One by one, 14 crystals of space group R3m that contain antimony can be calculated with vdW-DF-cx in SIESTA. The question is which of them has a formation energy of 0.221 eV/atom, within 0.020 eV/atom. The following table lists the volume per atom of the candidates, known from earlier calculations.

```
candidate,volume per atom (Å³)
GaIn3Sb2As2,30.82
Ga3SbTe6,28.58
ScGeSbSe4,24.61
Bi3SbTe6,34.33
Al4SbAs2P,24.35
AlHgSbSe,29.53
In3SbTe6,31.49
Al5Sb3As2,27.23
TiPbSb2,35.78
ScSbO3,14.49
B4SbAs2P,14.60
Ga5Sb3As2,27.18
Ge2BiSbSe5,26.80
In5Sb3As2,32.96
```

The search is guided by earlier results for crystals of space group R3m that contain antimony, in which a larger volume per atom usually came with a higher formation energy.

1. We begin with In3SbTe6. Its formation energy comes out as −0.240 eV/atom.
2. The result is too low. Aiming higher, we pick a candidate with a larger volume per atom, namely TiPbSb2 with 35.78 Å³, and obtain 0.231 eV/atom.

The value lies within the tolerance, which makes this crystal the answer to the search.